Candidates: 11 crystals that contain silver. Wanted: a band gap of 1.55 eV, allowing 0.07 eV. Each is calculated in turn with r2SCAN+D3(BJ) in GPAW. Volume per atom for each candidate, from earlier calculations:

| candidate | volume per atom (Å³) |
|---|---|
| AgCl (rock salt) | 20.8 |
| AlAg (WC type) | 16.1 |
| AgBr (rock salt) | 23.7 |
| AlAgTe2 (I-42d) | 30.1 |
| Cd2AgAu (Heusler) | 18.3 |
| NaAg3Cl4 (P-43m) | 26.9 |
| GaAgTeSe (R3m) | 25.3 |
| AgBiSCl2 (Cmcm) | 23.7 |
| TlAg (CsCl type) | 22.1 |
| CaAg2H2Cl2 (P4/mmm) | 20.4 |
| NaAgBr2 (P4/mmm) | 24.4 |

In earlier results for crystals that contain silver, a larger band gap was mostly found together with a larger volume per atom. This steers the choice.

1. For AlAgTe2, taken first, the calculated band gap is 1.76 eV.
2. The value is too high, so the next pick has a smaller volume per atom. NaAg3Cl4, with 26.9 Å³, gives 2.21 eV.
3. Against the rule of thumb, NaAg3Cl4 ends up further from the target. Evidently the volume per atom alone does not decide it. Continuing the search. Going to a smaller volume per atom because the value is too high: AgBr, volume per atom 23.7 Å³, result 1.25 eV.
4. A straight line through the last two results puts the target at a volume per atom of about 24.7 Å³. Nearest of those left is NaAgBr2, at 24.4 Å³, and it gives 1.57 eV.

This is the crystal sought (target 1.55 eV). Search stopped after four runs.